### Finding the pressure that gives AlBP2 (P-4m2) the wanted lattice parameter c

At which pressure does the lattice parameter c of AlBP2 (P-4m2) reach 5.168 Å, within 0.008 Å? I ran PBEsol calculations in GPAW to find out. Calculations were possible at 0, 5, 10, 15 and 20 GPa, and at no other settings.

Run 1 at 0 GPa comes out at 5.221 Å.

The value so far is too high. Since pressure usually shortens the lattice parameters, the next run goes to 5 GPa, which gives 5.170 Å.

So 5 GPa it is, with 5.170 Å, close enough to 5.168 Å. That took two runs.